## Adjusting pressure to reach a chosen mean nearest-neighbour distance for Pb2TeSe (P4/mmm)

We want the pressure that brings the mean nearest-neighbour distance of Pb2TeSe (P4/mmm) to 3.1393 Å, give or take 0.0030 Å. Calculations with CHGNet 0.3.0, run in the chgnet package, are used to find it. For reference, the available settings are 0, 1, 2 and 3 GPa, and no others.

We begin at 0 GPa, which gives 3.1653 Å. Because pressure usually brings the atoms closer together, and the current value is too high, 2 GPa is the setting to try next. It gives 3.1325 Å. The target lies between the results at 0 GPa and 2 GPa, so the next run is at 1 GPa, between the two. It gives 3.1497 Å. Closing this one unmatched. 2 GPa is the closest result (3.1325 Å), but like its neighbour it sits outside the tolerance. Since 3.1393 Å lies between the results for 1 GPa and 2 GPa, a straight-line estimate puts it at about 1.6 GPa.

All runs so far, in the order they were made:

```
pressure (GPa)  mean nearest-neighbour distance (Å)
0                                            3.1653
2                                            3.1325
1                                            3.1497
```